### Searching crystals that contain tungsten for a target density

The density of 14 crystals that contain tungsten is calculated one by one with r2SCAN in VASP 6.6.1 until one comes within 0.500 g/cm³ of 8.436 g/cm³.

The candidates are listed below together with their known mean atomic masses.

| candidate | structure | mean atomic mass (u) |
|---|---|---|
| Zr2WMoN4 | P-6m2 | 64.8 |
| WMoC2 | P-6m2 | 76.0 |
| W2B | Pbcn | 126.2 |
| WMoSi4 | Cmmm | 65.4 |
| BaWO4 | Cmcm | 64.2 |
| Ti3Ir2W3 | Pmm2 | 134.9 |
| TiTaWMo | Pmmn | 127.2 |
| W3Si4 | I4/mmm | 94.8 |
| WSnO5 | Pmc2_1 | 54.6 |
| IrW | Cmmm | 188.0 |
| Pt2WMo | Pm | 167.5 |
| WSnTe2Se2 | P-1 | 119.3 |
| WMo3N4 | Fmm2 | 66.0 |
| TaW2MoP4 | Amm2 | 96.1 |

The search is guided by earlier results for crystals that contain tungsten, in which those with a higher mean atomic mass mostly also have a higher density. Starting with W3Si4, the calculation gives 11.442 g/cm³. The result is too high. Turning to a lower mean atomic mass, the next candidate is WMo3N4 (66.0 u), which gives 10.896 g/cm³. This is above the target, and WSnO5 is chosen next for its lower mean atomic mass of 54.6 u. It yields 5.786 g/cm³. A straight line through the last two results puts the target at a mean atomic mass of about 60.5 u. Of the candidates left, BaWO4 comes nearest (64.2 u), and it gives 7.494 g/cm³. The last two results, joined by a straight line, point to a mean atomic mass of about 69.5 u. Running WMoSi4 (65.4 u), the nearest remaining, gives 8.095 g/cm³. With this, the search has found the crystal it was looking for after five runs.